### A wanted shear modulus among crystals of three elements

Task: among 9 crystals of three elements, find one with a shear modulus of 54.28 GPa, within 1.00 GPa. I compute one candidate at a time, using EAM in LAMMPS.

Known volumes per atom of the candidates, from earlier calculations:

```json
[
  {"candidate": "TaAl10W (P312)", "volume per atom (Å³)": 16.850},
  {"candidate": "CoNiPd2 (Cmmm)", "volume per atom (Å³)": 13.155},
  {"candidate": "FeNiPt2 (P4/mmm)", "volume per atom (Å³)": 12.725},
  {"candidate": "Ti7Al4Cu3 (P4mm)", "volume per atom (Å³)": 16.216},
  {"candidate": "Fe2Co3Pd3 (Pmmm)", "volume per atom (Å³)": 12.823},
  {"candidate": "CoNi2Cu (C2/m)", "volume per atom (Å³)": 11.171},
  {"candidate": "Co3Ni3Pd2 (Pm)", "volume per atom (Å³)": 12.159},
  {"candidate": "NiCu2Pt (I4/mmm)", "volume per atom (Å³)": 11.714},
  {"candidate": "Ag5AuPt6 (I4/mmm)", "volume per atom (Å³)": 15.784}
]
```

Among crystals of three elements, a larger volume per atom has mostly gone with a lower shear modulus in earlier results. This guides my choice.

NiCu2Pt comes first. It gives 59.06 GPa. The result is above the target, so the next pick has a larger volume per atom. That is Co3Ni3Pd2, with 12.159 Å³, and it gives 56.04 GPa. A straight line through the last two results puts the target at a volume per atom of about 12.418 Å³. Of those left, FeNiPt2 comes nearest, at 12.725 Å³. It gives 54.92 GPa. This is the crystal I was looking for.